Finding the strain along [001] under uniaxial stress that gives TiN (rock salt) a chosen phonon-limited resistivity at 300 K

At what strain along [001] under uniaxial stress does the phonon-limited resistivity at 300 K of TiN (rock salt) come to 18.0 μΩ cm, within 0.2 μΩ cm? I answered this with r2SCAN calculations in the unnamed code. Only a fixed set of settings was available for the calculations, namely 0, +1.2, +2.4 and +3.6 %, so the answer has to be one of these.

The first run, at 0 %, gives 16.9 μΩ cm. The first run used the setting at one end of the available range, and the value it gave was too low. This meant that only the settings on one side of it were left to try, so the next run used +1.2 %, which gave 17.9 μΩ cm. As this falls within the tolerance, no further runs were needed.